## Choosing the biaxial strain in the (0001) plane that gives SrCN2 (R-3m) a wanted volume per atom

Here the task is to find which biaxial strain in the (0001) plane gives SrCN2 (R-3m) a volume per atom of 16.034 Å³, within 0.030 Å³, and LDA calculations in SIESTA do the work. What we have to work with is a fixed set of settings, namely -1.6, -0.8, 0, +0.8 and +1.6 %.

Beginning at 0 %, the result is 16.361 Å³. What we have so far is too high. Physics helps here: stretching a crystal usually gives it more volume. Following that, the next setting is −1.6 %, and it gives 16.031 Å³. So we have hit the target of 16.034 Å³ within the tolerance, and it took two runs in total.